**Finding the pressure that gives Zn5CdO6 (P3m1) a target mean nearest-neighbour distance**

This search looks for the pressure that brings the mean nearest-neighbour distance of Zn5CdO6 (P3m1) to 1.9645 Å within 0.0030 Å, using SIESTA with WC. Calculations are possible at 0, 4, 8, 12 and 16 GPa, and at no other settings.

To begin, we calculate at 0 GPa. The result is 1.9813 Å. The current result is too high. It is known that pressure usually brings the atoms closer together, so the search continues with 4 GPa. This gives 1.9640 Å. This is within the tolerance of the target, so the search stops here. For exactly 1.9645 Å, interpolation between the runs gives a setting of roughly 3.88 GPa.